Task: find the pressure at which the density of CsPb2Cl5 (I4/mcm) reaches 5.606 g/cm³, within 0.030 g/cm³. Calculations use PBEsol in GPAW 26.7.0. No settings other than 0, 1, 2 and 3 GPa can be run.

Run 1 at 0 GPa: 5.087 g/cm³.

The result so far is too low, and pressure raises the density. On that basis the search continues with 1 GPa, which returns 5.374 g/cm³.

Fitting a straight line to the last two results puts the target near 1.8 GPa. A run at 2 GPa, the nearest available setting, yields 5.598 g/cm³.

The search ends here, since the result is close enough to the target. Total: three runs.